Target ionisation energy of Si (diamond): search over thickness of a hydrogen-capped film with (001) faces

The ionisation energy of Si (diamond) is to reach 5.886 eV, within 0.030 eV, by choice of the thickness of a hydrogen-capped film with (001) faces. Runs use HSEsol in VASP 6.6.1. The crystal structures had been relaxed with PBE before these calculations. Calculations can be run at 5.5, 9.6, 13.7 and 17.8 Å only.

First run at 9.6 Å: 5.554 eV. Too low, with no direction known from one run. A second run at 5.5 Å yields 5.886 eV. That is close enough to the target, so the search stops here.